Targeting a given band gap within crystals of three elements

Among 15 crystals of three elements, a crystal with a band gap of 3.62 eV, within 0.20 eV, was sought. The band gap was calculated for one candidate at a time with B3LYP in VASP. All crystal structures were relaxed beforehand with PBEsol.

Each candidate is listed below with its mean atomic mass, which was available before the search.

```
candidate  structure  mean atomic mass (u)
GaIn3N4        P-4m2                  58.8
Si2GeN4           Pm                  26.4
Cr2CdSe4      spinel                  76.0
La2SO2         P-3m1                  68.4
CaMg2N2        P-3m1                  23.3
TiC2O6          C222                  18.7
Ba3PbO         Pm-3m                 127.0
RbBiTe2         R-3m                 137.4
ZnSnO3           R-3                  46.4
MgSc2O4       spinel                  25.5
MgIn2O4       spinel                  45.4
ScAlN2        P4/mmm                  25.0
Ga2AsP          Ima2                  61.3
TiGeO4          Pnc2                  30.7
MgAl2O4       spinel                  20.3
```

The choice of candidates relied on earlier results for crystals of three elements, in which the band gap is mostly smaller where the mean atomic mass is higher.

Starting with Ga2AsP, the band gap comes out as 2.30 eV.

Since the value falls short of the target, TiGeO4 was taken next because of its lower mean atomic mass of 30.7 u. The result is 4.40 eV.

A straight line through the last two results puts the target at a mean atomic mass of about 42.1 u. Of the remaining candidates, MgIn2O4 (45.4 u) comes nearest and gives 3.93 eV.

Connecting the last two results by a straight line gives a mean atomic mass of about 55.1 u for the target. The next candidate, GaIn3N4 (58.8 u), gives 1.31 eV.

A straight line through the last two points reaches the target at a mean atomic mass of about 47.0 u. Among the candidates not yet calculated, ZnSnO3 (46.4 u) is closest and yields 3.56 eV.

With this result within the tolerance, the search is complete. It required five runs.